### Selection from crystals that contain zirconium by elastic constant C33

One candidate at a time, the elastic constant C33 of 13 crystals that contain zirconium is calculated with PET-OMat-S in UPET 0.3.1 until one comes to 432.79 GPa, within 10.00 GPa.

The table lists the formation energy of every candidate, taken from earlier calculations.

| candidate | structure | formation energy (eV/atom) |
|---|---|---|
| Zr4AlN3 | P6_3/mmc | -1.48 |
| Zr3Hf2In | P-6m2 | -0.07 |
| Zr2Fe8WMo | P3m1 | -0.08 |
| Zr3Si3N8 | R3 | -1.16 |
| ZrHfTi4N6 | P3m1 | -1.76 |
| ZrRu2Si2 | I4/mmm | -0.77 |
| ZrHf6C4N3 | R3m | -1.38 |
| Zr2Ru3N5 | R-3m | -0.47 |
| Zr4H5 | P-42m | -0.49 |
| BaZrGa6 | P4/mmm | -0.25 |
| Zr6GeBi2 | P-62m | -0.48 |
| ZrTiCrC | P-6m2 | -0.17 |
| ZrHf2MoN4 | P4mm | -1.42 |

For crystals that contain zirconium, previous results link a higher formation energy to a lower elastic constant C33 in most cases, which informs the next choice. For Zr2Fe8WMo, the first candidate, the elastic constant C33 comes out as 232.99 GPa. Too low. The next choice is Zr3Si3N8, whose formation energy is lower at -1.16 eV/atom. It yields 352.00 GPa. This is too low, so the next candidate has a lower formation energy: Zr4AlN3, with -1.48 eV/atom. It gives 293.48 GPa. The result for Zr4AlN3 lies further from the target, although the formation energy suggested otherwise. The search continues with this in mind. To bring the value up, ZrHfTi4N6 is taken next, with a lower formation energy of -1.76 eV/atom. It gives 423.98 GPa. This crystal meets the criterion, so no further candidates are checked.